### Which of the crystals of space group P4/mmm that contain oxygen has the wanted elastic constant C12

Calculations with rigid-ion Morse in LAMMPS 22 Jul 2025, done one candidate at a time, were used to find which of 12 crystals of space group P4/mmm that contain oxygen has an elastic constant C12 of 80 GPa, within 6 GPa.

The table lists the mean nearest-neighbour distance for each candidate, from previous calculations.

| candidate | mean nearest-neighbour distance (Å) |
|---|---|
| Sr3MgO4 | 2.35 |
| BaSr2Zr3O9 | 2.26 |
| SrCaZr2O6 | 2.24 |
| BaTiAl2O6 | 2.02 |
| Ba3TiSn2O9 | 2.19 |
| CaZrAl2O6 | 1.97 |
| Ba3Ti2SnO9 | 2.17 |
| BaSrZrSnO6 | 2.23 |
| BaZrAl2O6 | 2.00 |
| CaTiAl2O6 | 1.98 |
| SrZrAl2O6 | 1.99 |
| Mg3ZnO4 | 2.10 |

In crystals of space group P4/mmm that contain oxygen, the mean nearest-neighbour distance and elastic constant C12 have mostly moved in opposite directions in earlier results: a larger mean nearest-neighbour distance, a lower elastic constant C12. That is used to pick the next candidate.

Starting with Ba3TiSn2O9, the elastic constant C12 comes out as 105 GPa. Above target, so the next candidate has a larger mean nearest-neighbour distance: SrCaZr2O6 at 2.24 Å. It gives 69 GPa. From a straight-line estimate the target should lie at a mean nearest-neighbour distance of about 2.22 Å. Next is BaSrZrSnO6 (2.23 Å), giving 85 GPa. That is close enough to 80 GPa to be within the tolerance, so this crystal is the one sought.